### Finding the thickness of a film with (100) faces for a set mean nearest-neighbour distance in HfW (Cmmm)

Here, PBE calculations in VASP locate the thickness of a film with (100) faces that gives HfW (Cmmm) a mean nearest-neighbour distance of 2.742 Å to within 0.003 Å. Runs are possible at 6.7, 8.3, 10 and 11.7 Å only.

Starting at 10 Å, the calculation gives 2.770 Å. Too high so far. Since one run cannot show the direction, the search tries 11.7 Å next, which gives 2.779 Å.

The step went the wrong way, so the run at 8.3 Å, on the other side, follows and gives 2.743 Å. The value falls within the tolerance of the target, which ends the search.